The search varies the strain along [001] under uniaxial stress until the volume per atom of HfWO5 (Pmn2_1) matches 14.500 Å³ within 0.004 Å³, using PBE in VASP. Runs are possible at -1.5, -1, -0.5 and 0 % only.

A first run at 0 % returns 14.527 Å³. The value so far is too high. Since stretching a crystal usually gives it more volume, the search moves to -1 %, which gives 14.473 Å³. A straight line through the last two runs reaches the target at about -0.50 %. The nearest available setting is -0.5 %, and it gives 14.500 Å³. This lies within the tolerance, so the search stops here.